Our question is which of 12 crystals that contain indium has a minimum direct gap of 2.0 eV, allowing a tolerance of 0.1 eV. We calculate the minimum direct gap with LAK in VASP 6.6.1, one candidate after another. The structures used here were not relaxed with the same method but had been relaxed beforehand with PBE.

The table below gives the mean atomic mass of each candidate, a value we already know before the search begins.

```
candidate   structure  mean atomic mass (u)
Y2InN3         I4/mmm                    56
ScAl2InN4        P2/m                    34
Al2InBN4           Pm                    29
GaInAs2           R3m                    84
Ga2InP3          Imm2                    58
GaInN2           P3m1                    53
InTe           I4/mcm                   121
Al3InO6            Cm                    29
In3Sb2P         I-4m2                   103
CsInTeSe         Pmm2                   114
YAlInN3          Imm2                    45
AlGaIn2Sb4       Fmm2                   102
```

We can let earlier results guide the search. Among crystals that contain indium, those with a higher mean atomic mass have mostly shown a smaller minimum direct gap.

The first candidate is Al2InBN4, and the calculation gives a minimum direct gap of 3.0 eV. To bring the value down toward the target, we pick a crystal with a higher mean atomic mass, namely Ga2InP3 with 58 u. It yields 2.0 eV. So this is the crystal we were looking for, with a result close enough to 2.0 eV. The search took two runs.